Which of the crystals of space group Pmn2_1 that contain phosphorus has the minimum optical phonon frequency we want?

Calculations with PBEsol in the unnamed plane-wave code are made one candidate at a time, to find which of 8 crystals of space group Pmn2_1 that contain phosphorus has a minimum optical phonon frequency of 87.93 cm⁻¹, within 3.00 cm⁻¹.

Earlier calculations already give the bulk modulus of each candidate, as the table shows.

```
candidate	bulk modulus (GPa)
Ga2AsP	76.8
Al2AsP	79.3
B2PN	228.2
IrGeP	186.4
Al2PN	119.1
CuBiPCl	46.1
LiBiPCl	30.3
FePI	104.4
```

Earlier results for crystals of space group Pmn2_1 that contain phosphorus show that those with a higher bulk modulus mostly have a higher minimum optical phonon frequency as well, which helps guide the choice.

A calculation for LiBiPCl opens the search and yields 46.60 cm⁻¹.

Below the target, then. Next in line is Al2AsP, chosen for its higher bulk modulus of 79.3 GPa, and it gives 86.65 cm⁻¹.

The search stops at Al2AsP, whose value of 86.65 cm⁻¹ meets the target.